### Selecting from crystals that contain nitrogen by minimum direct gap

Which of 8 crystals that contain nitrogen has a minimum direct gap of 8.035 eV, within 0.100 eV? The minimum direct gap is calculated for one candidate at a time with LDA (VWN) in FLEUR MaX-R8.1. With rVV10, the crystal structures had been relaxed prior to the calculations reported here. Already available for all candidates is the mean atomic mass, listed here.

| candidate | structure | mean atomic mass (u) |
|---|---|---|
| BN | wurtzite | 12.4 |
| BN | P6_3/mmc | 12.4 |
| AlN | P6_3/mmc | 20.5 |
| BN | Fmm2 | 12.4 |
| BN | rock salt | 12.4 |
| GaN | P6_3/mmc | 41.9 |
| BN | P-6m2 | 12.4 |
| AlBN2 | P-6m2 | 16.5 |

Among crystals that contain nitrogen, a higher mean atomic mass has mostly gone with a smaller minimum direct gap in earlier results, and the search uses this as a guide. For AlBN2, the first candidate, the result is 2.348 eV. This is too low, so a crystal with a lower mean atomic mass comes next: BN (wurtzite), whose mean atomic mass is 12.4 u. It gives 8.056 eV. That is close enough to 8.035 eV, so the search stops after two runs.